We're searching for the biaxial strain in the (0001) plane that gives Bi2Te2S (R-3m) a maximum zone-centre phonon frequency without LO shift of 179.5 cm⁻¹, plus or minus 0.6 cm⁻¹, by running PBE+D3(BJ) in VASP at several settings. The set of possible runs is limited to 0, +1.2, +2.4 and +3.6 %.

The first run, at +2.4 %, gives 184.2 cm⁻¹. That's over the target, and a single run doesn't show the direction. So we try 0 %, and that gives 192.2 cm⁻¹. Using a straight line through the two latest runs, we'd expect the target at about +3.8 %. We run the nearest setting, +3.6 %, and get 179.5 cm⁻¹. So the result falls within the tolerance, and the search is finished after three runs.